This section determines, by PW91 calculations in VASP 6.6.1, the thickness of a film with (100) faces that brings the ionisation energy of HfO2 (Pca2_1) to 7.13 eV within 0.01 eV. All calculations use structures previously relaxed with PBE. Runs can be performed at 5.3, 7.9, 10.6 and 13.2 Å, and at no other setting.

Starting at 5.3 Å, the result is 7.31 eV. An extreme setting was used first and gave a value above the target. The search is thus confined to the settings on the opposite side, of which 7.9 Å is taken next. It yields 7.13 eV. With this result the target of 7.13 eV is reached within the tolerance, and the search stops.